The entropy at 298 K of crystals of space group Pnma and a search for a target value

Our candidates are 13 crystals of space group Pnma. The goal is an entropy at 298 K of 51.38 J/(K·mol of atoms), within 1.00 J/(K·mol of atoms). Each calculation uses PBEsol in VASP 6.6.1 and covers one crystal. Earlier calculations give the volume per atom of each candidate. Here they are.

```
candidate,volume per atom (Å³)
MoP,14.2
CoB,7.5
AlPt,15.1
TiB,10.4
ZrMoSi,16.5
TlAgSe,23.4
Sr2Pb,37.6
PtGe,16.2
ZrPdSi,16.1
TiCu,13.9
TaPdSi,14.8
LaGe,25.9
PbBr2,29.8
```

Earlier results for crystals of space group Pnma show that those with a larger volume per atom mostly have a higher entropy at 298 K. We use this to guide the choice.

Our first calculation is for MoP. It gives 22.67 J/(K·mol of atoms).

The result is too low. We move to a larger volume per atom and take PbBr2 (29.8 Å³). It gives 52.17 J/(K·mol of atoms).

This is the crystal we were looking for.